## A wanted volume per atom for BaNa2MgPNO8 (P3), reached by changing the strain along [11-20] under uniaxial stress

Search over strain along [11-20] under uniaxial stress for BaNa2MgPNO8 (P3). Target volume per atom: 12.357 Å³ within 0.009 Å³. Each run is a PBE calculation in VASP. The available settings are 0, +1.2, +2.4 and +3.6 %. No others can be run.

Starting point: 0 %. Result: 12.241 Å³. Stretching a crystal usually gives it more volume. The value so far is too low. So +1.2 % is tried next. It gives 12.294 Å³. Drawing a straight line through the two latest runs points to about +2.6 %. So the next run is at +2.4 %, which gives 12.354 Å³. This is close enough. The search is complete after three runs.